It is to be determined at which biaxial strain in the (110) plane the minimum direct gap of SrF2 (fluorite) is 6.97 eV, with a tolerance of 0.01 eV. PBE+D3(BJ) calculations in SIESTA are used for this. The choice of setting is confined to -1.6, -0.8, 0, +0.8 and +1.6 %, as runs cannot be performed anywhere else.

A first run was made at 0 %, giving 7.04 eV. A second run at -0.8 % was needed, because the value was too high and one run alone gives no direction. It yielded 7.06 eV. Since the last step moved away from the target, a run on the other side, at +1.6 %, was made and gave 6.90 eV. A straight line through the last two runs reaches the target at about +0.55 %. The nearest available setting, +0.8 %, was run next and gave 6.97 eV. The value is accepted, since it falls within the tolerance of the target. The search ends after four runs.